### ZnS (wurtzite): setting the pressure by biaxial strain in the plane normal to [001]

For ZnS (wurtzite), the biaxial strain in the plane normal to [001] is varied until the pressure reaches 0.73 GPa, within 0.30 GPa. Each value comes from PBE in the unnamed code. Only the settings -4.65, -2.77, -1.34, -1.22, -0.57 and +1.14 % are available for runs.

We start at -1.34 % and obtain 1.35 GPa. The current result is too high, and stretching a crystal lowers the pressure in it. The search therefore moves to +1.14 % and obtains -1.06 GPa. From a linear estimate the target lies at about -0.70 %. Running at the nearest setting, -0.57 %, yields 0.56 GPa. This is within the tolerance, so the search ends.